**The lattice parameter a of TiRuS4 (Cmmm) as a function of pressure: work so far**

At which pressure does TiRuS4 (Cmmm) reach a lattice parameter a of 7.699 Å, within 0.010 Å? We settle this with PET-OMat-S calculations done in UPET. We can run the calculation at 0, 2.5, 5, 7.5 and 10 GPa, but not at settings between these values.

Our first calculation was done at 2.5 GPa. It gives 7.828 Å. Our current value was too high. Physics helps here: pressure usually shortens the lattice parameters. That fixes the side of the next setting, 7.5 GPa, and the run there gave 7.700 Å. This result is inside the tolerance, so the search is complete.